# Identifying a crystal with a specified bulk modulus among crystals of space group C2 that contain tin

Calculations with PET-OMat-S in UPET 0.3.1 were used to find which of 9 crystals of space group C2 that contain tin has a bulk modulus of 51.44 GPa, within 6.00 GPa. We calculated one candidate at a time.

Earlier calculations provide the mean nearest-neighbour distance for every candidate. These values are given in the following table.

```json
[
  {"candidate": "Si2Ge3Sn6Pb", "mean nearest-neighbour distance (Å)": 2.67},
  {"candidate": "Cd2Sn2AsP3", "mean nearest-neighbour distance (Å)": 2.57},
  {"candidate": "Si3Ge2SnN8", "mean nearest-neighbour distance (Å)": 1.78},
  {"candidate": "Si3GeSn2N8", "mean nearest-neighbour distance (Å)": 1.80},
  {"candidate": "In2CoAuSn6", "mean nearest-neighbour distance (Å)": 2.72},
  {"candidate": "Ga4Co6GeSn3", "mean nearest-neighbour distance (Å)": 2.48},
  {"candidate": "SiSn3S8", "mean nearest-neighbour distance (Å)": 2.30},
  {"candidate": "SiGe3Sn6Pb2", "mean nearest-neighbour distance (Å)": 2.72},
  {"candidate": "Ga4Co6Ge3Sn", "mean nearest-neighbour distance (Å)": 2.43}
]
```

For crystals of space group C2 that contain tin, earlier results indicate that the bulk modulus is mostly lower where the mean nearest-neighbour distance is larger. The choice of candidates follows this trend.

1. The first calculation, for Si2Ge3Sn6Pb, gave 42.44 GPa.
2. To raise the result, the next candidate needed a smaller mean nearest-neighbour distance. Cd2Sn2AsP3, with 2.57 Å, gave 52.20 GPa.

It is therefore the crystal that was looked for. The search required two runs.